## Finding the biaxial strain in the (0001) plane at which Ta2Nb2VC5 (R3m) reaches a target mean nearest-neighbour distance

The task is to bring the mean nearest-neighbour distance of Ta2Nb2VC5 (R3m) to 2.210 Å, within 0.001 Å, by changing the biaxial strain in the (0001) plane. Each run is a MACE-MPA-0 calculation in MACE. The available settings are -0.75, 0, +0.75 and +1.5 %. Runs at any other setting are not possible.

We start at 0 %. The result is 2.203 Å. The last run gives a value that is too low. The next setting follows from the fact that stretching a crystal usually moves its atoms apart. It is +1.5 %, and it gives 2.216 Å.

A linear estimate puts the target at about +0.81 %. We choose the nearest setting, +0.75 %. The run gives 2.209 Å. This meets the target. The search is over after three runs.